On the biaxial strain in the (010) plane needed for a given minimum direct gap in HfAl2PbO6 (Imm2)

For HfAl2PbO6 (Imm2), the aim is a minimum direct gap of 3.456 eV, within 0.009 eV, and the biaxial strain in the (010) plane needed for it is sought through calculations with PBE in VASP. Runs could be performed at -3, -2, -1 and 0 % and at no other settings.

The first run, at 0 %, gives 3.393 eV. With the first run placed at the extreme end of the range and its result too low, the search could only move in one direction. -2 % was therefore tried next, giving 3.515 eV. The last two runs, joined by a straight line, point to about -1.0 %. The closest available setting, -1 %, gives 3.454 eV. Since this is within the tolerance of the target value, the search was complete after three runs.